# Searching crystals of three elements for a target minimum direct gap

The target is a minimum direct gap of 2.70 eV, within 0.10 eV, and the candidates are 14 crystals of three elements. Calculations with PBE in the unnamed plane-wave code are run for one candidate after another. The search is guided by the mean atomic mass, which is known for each candidate and listed here.

```
candidate,structure,mean atomic mass (u)
LiInO2,P6_3/mmc,38.4
ZrSi3C4,P3m1,27.9
AlGa3P4,Amm2,45.0
Al3BiO6,R3,38.6
Ga2InN3,P6_3mc,49.4
ZnRh2O4,spinel,47.9
ScIn3C3,P6_3/mmc,60.8
ScInO3,P6_3/mmc,41.6
Zn2CdO3,Cmc2_1,48.5
MgAl2O4,Imma,20.3
MgZnO2,R-3m,30.4
Hf3GeO8,C2/m,61.3
GaIn2P3,Imm2,65.4
ZrTi3O8,Cm,30.2
```

Previous results for crystals of three elements point to a common trend, in which candidates with a higher mean atomic mass mostly have a smaller minimum direct gap. This trend is used to pick the next candidate.

The first calculation is for ScInO3. Its minimum direct gap comes out as 2.24 eV. The last result falls short of the target, so LiInO2 is calculated next, with a lower mean atomic mass of 38.4 u. It gives 1.90 eV. With LiInO2, the result moved away from the target instead of toward it. The mean atomic mass is a useful guide but not a complete one, and the search continues. To bring the value up, the next candidate should have a lower mean atomic mass. The choice is MgZnO2, at 30.4 u, which gives 2.74 eV. This crystal is the one that was looked for, so the search ends here.